The question addressed is at which thickness of a film with (110) faces the ionisation energy of InSb (zinc blende) comes to 4.57 eV, within 0.01 eV. It is answered with PBE calculations in VASP 6.6.1. Runs are restricted to 4.7, 7, 9.4 and 11.7 Å.

A value of 4.60 eV results from the initial run at 7 Å.

A second run at 9.4 Å is needed, because the first value is too high and one run gives no direction. It yields 4.57 eV.

The tolerance is met, and the search is concluded after two runs.